### Tuning the minimum direct gap of Al3Ga3Sb4As2 (Cm) by biaxial strain in the (100) plane

This memo records a search for the biaxial strain in the (100) plane at which Al3Ga3Sb4As2 (Cm) reaches a minimum direct gap of 0.19 eV, give or take 0.01 eV. All runs use PBE in CP2K 2026.2. Structural relaxation was done separately, with r2SCAN, before the calculations reported here. Only the following settings can be run: -2.4, -1.6, -0.8 and 0 %.

My first setting was -1.6 %, which gives 0.28 eV. That is too high, and one run does not tell me which direction to go, so I tried -2.4 % next. It gives 0.19 eV. This is close enough to the target of 0.19 eV, and the search ends after two runs.